There are 11 crystals that contain gallium to choose from. We want one whose minimum direct gap is 1.29 eV, to within 0.10 eV. The minimum direct gap is calculated for each candidate in turn, with VASP at the LDA level. For each candidate, the volume per atom is known from earlier calculations. The table lists these values.

| candidate | structure | volume per atom (Å³) |
|---|---|---|
| ScGaO3 | R32 | 10.4 |
| ScGaN2 | R-3m | 10.0 |
| Ga3SbAsP | Imm2 | 23.0 |
| Ga4Sb2PN | I-4 | 20.3 |
| GaTlS2 | P-6m2 | 23.3 |
| Al2GaInN4 | I-4 | 11.5 |
| Zn2Al3GaO8 | Cm | 9.8 |
| Al2GaN3 | Imm2 | 10.6 |
| GaInTe3 | Cmc2_1 | 30.4 |
| AlGaAsP | Pm | 21.1 |
| Y3GaN4 | R-3m | 12.8 |

We pick candidates using earlier results for crystals that contain gallium. In that group, a larger volume per atom mostly means a smaller minimum direct gap.

First up is Al2GaInN4, with a minimum direct gap of 2.23 eV.

Too high. We move to a larger volume per atom and try Y3GaN4 (12.8 Å³). The result is 1.24 eV.

This crystal meets the target of 1.29 eV within the tolerance. We stop here, after two runs.